**Pressure and the density of SnAsF (half-Heusler)**

In this example, runs with PBE in Quantum ESPRESSO 7.5 are made at different settings of pressure until the density of SnAsF (half-Heusler) lies within 0.020 g/cm³ of 6.071 g/cm³. Only the settings 0, 1.5, 3 and 6 GPa can be computed.

The search starts at 0 GPa. The result there is 5.842 g/cm³. The value so far is too low. Since pressure raises the density, the next setting is 3 GPa, which gives 6.074 g/cm³. This meets the target of 6.071 g/cm³ within the tolerance. The search is complete. By interpolation between the runs, the exact target of 6.071 g/cm³ would lie at about 2.96 GPa.